At which pressure does the lattice parameter a of Fe6TeSe5 (R32) come to 6.290 Å, within 0.010 Å? We answer this with PBE calculations in Quantum ESPRESSO. The settings we can compute are limited to 0, 2, 4 and 8 GPa.

The starting point is 0 GPa, with a result of 6.397 Å. The value so far is too high. Since pressure usually shortens the lattice parameters, the next setting to try is 2 GPa, which gave 6.325 Å.

The direction was right, the distance too short. A run further along at 4 GPa gives 6.265 Å. Neither 2 GPa nor 4 GPa gets within the tolerance of the target, although 6.290 Å sits between their results and the two settings are neighbours. The closer result belongs to 4 GPa, at 6.265 Å. Drawing a straight line between the two results, the target would be reached at about 3.2 GPa.